Calculations with SIESTA, using WC, are performed candidate by candidate in order to find which of 12 crystals of two elements has a maximum zone-centre phonon frequency without LO shift of 112.1 cm⁻¹, within 10.0 cm⁻¹. From earlier work, the bulk modulus is available for each of the candidates, and is collected in the following table.

| candidate | bulk modulus (GPa) |
|---|---|
| Ag3Bi (Cu3Au type) | 91.71 |
| TiGa (P4/mmm) | 123.85 |
| YAg (CsCl type) | 81.81 |
| WSi2 (I4/mmm) | 224.74 |
| In3Pb (Cmmm) | 41.94 |
| MgZr (CsCl type) | 77.11 |
| ZnAg3 (Cu3Au type) | 118.62 |
| LuAg (CsCl type) | 94.40 |
| GeTe (R3m) | 54.52 |
| CuAu3 (Cu3Au type) | 190.15 |
| CuAg3 (Cu3Au type) | 130.10 |
| HfO2 (rutile) | 232.39 |

The choice is guided by earlier results for crystals of two elements, in which the maximum zone-centre phonon frequency without LO shift is mostly higher where the bulk modulus is higher. The first candidate is HfO2, whose maximum zone-centre phonon frequency without LO shift comes out at 799.3 cm⁻¹. As the result exceeds the target, the next candidate should have a lower bulk modulus. In3Pb, with 41.94 GPa, yields 107.3 cm⁻¹. This is the crystal that was sought, and the search ends after two runs.